Which of 9 crystals of space group Immm has a density of 7.32 g/cm³, within 0.20 g/cm³? The density is calculated for one candidate at a time with PBEsol in ABINIT. As a guide, the known values of the mean atomic mass are listed below for each candidate.

| candidate | mean atomic mass (u) |
|---|---|
| Y2Ga3N5 | 45.70 |
| Ca2MgSe3 | 56.90 |
| Ca2MgO3 | 25.41 |
| TaPd2 | 131.26 |
| Y2In3N5 | 59.23 |
| HfSn3O8 | 55.22 |
| K2PdO2 | 43.32 |
| Ca2MgS3 | 33.44 |
| Sc3In2N5 | 43.45 |

Among crystals of space group Immm, a higher mean atomic mass has mostly gone together with a higher density in earlier results, and the choice of candidates is guided by this. We start with Sc3In2N5, which gives 6.15 g/cm³. With the result below the target, we continue with HfSn3O8, whose mean atomic mass is higher at 55.22 u. It gives 7.45 g/cm³. The search thus ends with this crystal, which meets the target within the tolerance.